Finding the shear strain between [110] and [001] at which W (bcc) reaches a given mean nearest-neighbour distance

At which shear strain between [110] and [001] does the mean nearest-neighbour distance of W (bcc) come to 2.73 Å, to within 0.01 Å? We answer this question with spline MEAM calculations in LAMMPS 22 Jul 2025. Calculations are available only at the following settings: 0, +2.25, +4.5 and +6.75 %.

The first run, at 0 %, gives 2.76 Å.

The first run was made at the extreme setting, and the value obtained is too high. Only settings on one side remain, so +2.25 % is taken next. It gives 2.73 Å.

This lies within the tolerance of the target, and the search ends here after two runs.